### Search over pressure for the minimum direct gap of Cu2O (Pn-3m)

Task: find the pressure at which the minimum direct gap of Cu2O (Pn-3m) reaches 0.668 eV, within 0.030 eV. Calculations with G0W0@PBE in VASP. Crystal structures were relaxed with PBEsol before these calculations. Runs are available only at 0, 5, 10, 15 and 20 GPa.

Initial setting 0 GPa, result 1.250 eV. Result of the first run is above the target. That run already sat at the limit of the range, so the search can only move one way. 10 GPa gives 0.908 eV. A line through the last two results gives about 17.0 GPa. Nearest setting is 15 GPa, result 0.770 eV. From a linear fit to the last two runs, target near 18.7 GPa. Closest setting 20 GPa gives 0.659 eV. The result is close enough to 0.668 eV. Search ends.